This section shows how the biaxial strain in the (001) plane needed for a band gap of 4.495 eV in HfO2 (I4_1/amd) can be found by calculation. We accept a deviation of 0.010 eV and use LDA in Quantum ESPRESSO 7.5. Before these calculations were made, the structures were relaxed with PBEsol. The calculations can be carried out only at the following settings: -1, -0.5, 0, +0.5 and +1 %.

A first calculation is made at 0 %. The result is 4.435 eV. This is too low. Since a single run does not tell us in which direction to go, we make a second run at -1 %, which gives 4.564 eV.

If we draw a straight line through the last two runs, it meets the target at roughly -0.47 %. We therefore take the nearest available setting, -0.5 %, and obtain 4.498 eV. With this result the target is met within the tolerance. In total the search required three runs.